## Tuning the mean nearest-neighbour distance of GaAs (zinc blende) by biaxial strain in the (001) plane

Using r2SCAN in VASP 6.6.1, we looked for the biaxial strain in the (001) plane at which the mean nearest-neighbour distance of GaAs (zinc blende) comes to 2.483 Å, allowing a deviation of 0.002 Å. The available runs are restricted to -1.5, 0, +1.5 and +3 %, and intermediate settings were not computed.

The search began at 0 %, where the value is 2.453 Å. So far the result is too low. Because stretching a crystal usually moves its atoms apart, the search continued with +1.5 % and obtained 2.467 Å.

From a straight line through the two latest points, the target should lie at about +3.2 %. The closest setting, +3 %, gives 2.482 Å. The target, 2.483 Å, is thus reached within the tolerance after three runs, and the search ends.